**Finding the share of S replaced by Se that gives ZnS (rock salt) a chosen lattice parameter a**

Our task is to find the share of S replaced by Se for which the lattice parameter a of ZnS (rock salt) comes to 5.0954 Å, allowing a deviation of 0.0100 Å. The calculations are done with MACE-MPA-0 in MACE 0.3.16. The available settings are 0, 16.7, 50, 83.3 and 100 %. Any answer therefore has to be one of these values.

At 83.3 %, the starting point, the calculation yields 5.3173 Å.

This is too high, and a single run does not tell us which way to go. So we make a second run, at 100 %, which gives 5.3586 Å.

Since the result moved further from the target, we switch to the other side and run at 50 %, which yields 5.2352 Å.

Since the last step helped but did not reach the target, we take 16.7 %, further along, and get 5.1410 Å.

The last two runs define a straight line, and it meets the target at about 1 %. Since 0 % is the nearest setting we can use, we run there and find 5.0925 Å.

That is close enough to the target of 5.0954 Å, and no further runs were needed. In total the search took five runs.